The aim was to identify the pressure at which TiAlCu2 (Heusler) has a mean nearest-neighbour distance of 2.5714 Å, within 0.0040 Å. To this end, r2SCAN calculations were carried out with GPAW 26.7.0. The available settings are restricted to 0, 4, 8 and 16 GPa.

A value of 2.5938 Å resulted from the initial run at 0 GPa. The value obtained so far was too high. Since pressure usually brings the atoms closer together, the search moved to 8 GPa, which gave 2.5525 Å. From a straight line through the two most recent points, the target is expected at about 4.3 GPa. The run at 4 GPa, the nearest available setting, yielded 2.5720 Å. This result agrees with the target within the tolerance, so that no further runs were required.

All runs described above are listed in the following table in the order in which they were performed.

| pressure (GPa) | mean nearest-neighbour distance (Å) |
|---|---|
| 0 | 2.5938 |
| 8 | 2.5525 |
| 4 | 2.5720 |